For TiCo (CsCl type), we search for the thickness of a film with (110) faces that gives a net spin moment per atom of 0.098 μB within 0.009 μB. The calculations use PBE in Quantum ESPRESSO. Calculations are possible at 6.3, 8.4, 10.5 and 12.7 Å and at no intermediate or further settings.

We start at 10.5 Å and obtain 0.159 μB. The value is too high. With only one run we cannot tell the direction, so we try 12.7 Å as well and obtain 0.206 μB. The direction is wrong. At 8.4 Å, on the opposite side, the result is 0.101 μB. The result meets the target within the tolerance, and the search stops after three runs.